For SnC (wurtzite), the share of Sn replaced by Ge yielding a lattice parameter c of 5.290 Å to within 0.030 Å is sought. PBEsol calculations with VASP are used for this purpose. No settings other than 0, 16.7, 50, 83.3 and 100 % were available for the calculations.

At 0 %, a value of 5.817 Å is obtained. The value from the first run at an extreme setting was found to be too high, which left settings on one side only. 16.7 % was taken next and gave 5.727 Å.

A linear estimate from the last two runs places the target near 98 %, so the closest available setting, 100 %, is used next and yields 5.295 Å. The tolerance is therefore satisfied, and the search was completed after three runs.